**Which biaxial strain in the (100) plane gives GaIn5Bi6 (P-4m2) the density I wanted**

I searched for the biaxial strain in the (100) plane at which the density of GaIn5Bi6 (P-4m2) comes to 9.34 g/cm³, with a tolerance of 0.01 g/cm³, running PET-OMAD-S in UPET. Keep in mind that I can only compute at -1.5, -0.75, 0, +0.75 and +1.5 %.

First I tried +0.75 %. That gives 9.19 g/cm³.

At this point the value is too low. Since stretching a crystal usually lowers its density, I moved to 0 %, which gave 9.24 g/cm³.

Linearly, the last two runs point to about −1.50 %. I used −1.5 %, the nearest available setting, which comes out at 9.34 g/cm³.

That is within the tolerance, so I stopped there.